Search among 11 single layers for a work function of 4.435 eV, within 0.050 eV. Each candidate is calculated separately with PBE, using GPAW 26.7.0. For each candidate, the mean nearest-neighbour distance is already available from previous calculations:

```
candidate,mean nearest-neighbour distance (Å)
ZrSnBi2Br2,2.918
ZrTiMoS6,2.458
TaNbSb2S8,2.500
HfTeS,2.683
Ta2V2Te4Se3S,2.570
NbWSe2S2,2.474
HfTaSe2S2,2.541
Ta2Nb2Te4Se3S,2.615
WTe2,2.736
ReWMo2Se8,2.526
Zr2VSe6,2.610
```

Among single layers, a larger mean nearest-neighbour distance has mostly gone with a smaller work function in earlier results. The search uses this as a guide. Ta2Nb2Te4Se3S is calculated first and gives 5.107 eV. Too high, so a larger mean nearest-neighbour distance is chosen: WTe2, at 2.736 Å. Result: 4.432 eV. This crystal meets the target 4.435 eV within the tolerance, so it is the one sought. The search ends after two runs.